The band gap of SnO2 (P6_3mc) depends on the number of layers. The setting at which it reaches 1.872 eV, within 0.050 eV, is located here by calculations with rev-vdW-DF2 in VASP. The available settings are restricted to 1, 2, 3 and 5 layers, and no intermediate values can be computed.

At 5 layers, the starting point, the result is 1.572 eV.

The search began at a setting at the edge of the range, where the value proved too low. This leaves settings on a single side, of which 2 layers comes next. Its result is 2.127 eV.

Since the results at 2 layers and 5 layers lie on either side of the target, a setting between them, 3 layers, is chosen next. The value obtained is 1.897 eV.

The deviation from the target is within the tolerance, and the search ends here.